For AgCl (rock salt), an electron affinity of 4.45 eV is wanted, within 0.01 eV. The thickness of a film with (001) faces that gives it is found from PBEsol calculations in VASP. No settings other than 5.4, 10.9, 16.3 and 21.8 Å can be used for the runs.

The search is started at 16.3 Å. The result is 4.52 eV. The value is too high. Which way to go cannot be told from one run. A second run at 10.9 Å gives 4.50 eV.

The step went the right way. It fell short, so 5.4 Å is taken next. It gives 4.45 eV. This is within the tolerance, and the search ends.

The runs are collected in the table below. They are given in the order in which they were carried out.

```
thickness (Å)  electron affinity (eV)
16.3                             4.52
10.9                             4.50
5.4                              4.45
```